# Selecting a crystal from crystals of space group Fm-3m by its shear modulus

The question in this part is which of 8 crystals of space group Fm-3m has a shear modulus of 102.44 GPa, within 2.00 GPa, where the shear modulus is calculated for one candidate at a time with MACE-MPA-0+D3(BJ) in MACE 0.3.16. The following table summarises the formation energy of each candidate as known from earlier calculations.

| candidate | formation energy (eV/atom) |
|---|---|
| BaSrTi2O6 | -3.3454 |
| Sr2HfPbO6 | -2.7402 |
| Sr2TiPbO6 | -2.6137 |
| Ca6SiGeO2 | -1.6798 |
| Sr2ZrPbO6 | -2.6538 |
| ZrTiPb2O6 | -2.5487 |
| Ba2TiSnO6 | -2.8913 |
| Ba2TiPbO6 | -2.6174 |

The choice of candidates was guided by earlier results for crystals of space group Fm-3m, which show that those with a higher formation energy mostly have a lower shear modulus.

Starting with Ca6SiGeO2, the shear modulus comes out as 46.87 GPa. This is too low, so the next candidate should have a lower formation energy: Sr2TiPbO6, with a formation energy of -2.6137 eV/atom, which gives 72.51 GPa. Because the last result is too low, Ba2TiSnO6 was taken next, as its formation energy of -2.8913 eV/atom is lower, and the calculation gives 100.11 GPa. Since the result is too low, I chose a crystal with a lower formation energy next, namely BaSrTi2O6 (-3.3454 eV/atom), and it gives 113.74 GPa. Over four runs, no crystal with the desired properties turned up. According to the guiding rule and the values computed along the way, the formation energy of the wanted crystal ought to lie between -3.3454 eV/atom and -2.8913 eV/atom, but none of the remaining candidates does. The nearest value we reached was Ba2TiSnO6's, at 100.11 GPa.